Runs in VASP with r2SCAN are used to find the strain along [111] under uniaxial stress at which the maximum zone-centre phonon frequency without LO shift of Si (diamond) comes to 517.76 cm⁻¹, to within 0.90 cm⁻¹. Calculations are limited to -3, -2, -1 and 0 %.

First run at -1 %: the result is 524.44 cm⁻¹. The value is above the target. With only one run the direction is unclear, so 0 % is tried next, giving 517.91 cm⁻¹. That is within the tolerance, so the search ends here.